### Finding the share of Se replaced by Te at which HfSeS (single layer) reaches a target lattice parameter a

The question here is at which share of Se replaced by Te the lattice parameter a of HfSeS (single layer) reaches 6.438 Å, within 0.008 Å. Calculations with PBEsol in VASP 6.6.1 are used to answer it. Only the settings 0, 33.3, 50, 83.3 and 100 % were available for the runs.

With 0 % as the first setting, the result is 6.309 Å.

Because the opening run already used the outermost setting and came out too low, the search could move in one direction only. The next run used 33.3 %, with the result 6.359 Å.

Drawing a straight line through the last two results puts the target at about 86 %, so the next run is at 83.3 %, the nearest setting available. It gives 6.439 Å.

The tolerance is satisfied at this point, which concludes the search.